We have 11 crystals of three elements. We want one with a transverse speed of sound of 5.19 km/s, give or take 0.10 km/s. Each candidate is calculated in turn, using GFN1-xTB in tblite 0.8.0.

The table below lists the mean nearest-neighbour distance for each candidate. These values come from earlier calculations.

\begin{tabular}{lr}
\hline
candidate & mean nearest-neighbour distance (Å) \\
\hline
Ga4InAs5 (I-4) & 2.49 \\
In5As2P3 (I-4m2) & 2.59 \\
Al5As2P3 (C2) & 2.39 \\
Si6SnPb (P-42m) & 2.48 \\
ZrSi5C6 (P31m) & 1.95 \\
Al2GaAs3 (Cc) & 2.43 \\
SiGe2Sn3 (Imm2) & 2.59 \\
In2AsP (Pm) & 2.59 \\
Ge5Sn2C (P3m1) & 2.38 \\
Al6AsP5 (P3m1) & 2.40 \\
ZrSi5N8 (R-3m) & 1.86 \\
\hline
\end{tabular}

Among crystals of three elements, a larger mean nearest-neighbour distance mostly goes with a lower transverse speed of sound. This guides our choice.

The first candidate is Si6SnPb. Its transverse speed of sound comes out at 2.65 km/s. To bring the value up, the next candidate has a smaller mean nearest-neighbour distance: ZrSi5C6 (1.95 Å). The result is 4.97 km/s. From a straight line through the last two results, we expect the target near a mean nearest-neighbour distance of 1.90 Å. Among those left, ZrSi5N8 is nearest, with 1.86 Å. There we get 5.88 km/s. So far, nothing fits. Our rule, applied to the results, narrows the mean nearest-neighbour distance to the range from 1.86 Å to 1.95 Å. We have no untried crystal in that range. The best we found was ZrSi5C6, at 4.97 km/s.